## Search over biaxial strain in the (001) plane for a target volume per atom of Ta3VO10 (Amm2)

The target was a volume per atom of 16.671 Å³, within 0.040 Å³, for Ta3VO10 (Amm2), to be reached by choosing the biaxial strain in the (001) plane. The calculations were done with PET-OMAD-S in UPET 0.3.1. The calculations could be set up only at the following settings: -1.6, -0.8, 0, +0.8 and +1.6 %.

A first run was made at 0 %, giving 16.306 Å³. The last value was too low. The next setting, +0.8 %, was taken from the side indicated by the fact that stretching a crystal usually gives it more volume, and the run gave 16.479 Å³.

From the last two runs, a linear estimate placed the target near +1.69 %. The closest setting that could be used was +1.6 %, where the value was 16.654 Å³. That value was close enough to 16.671 Å³, and the search stopped there, having taken three runs.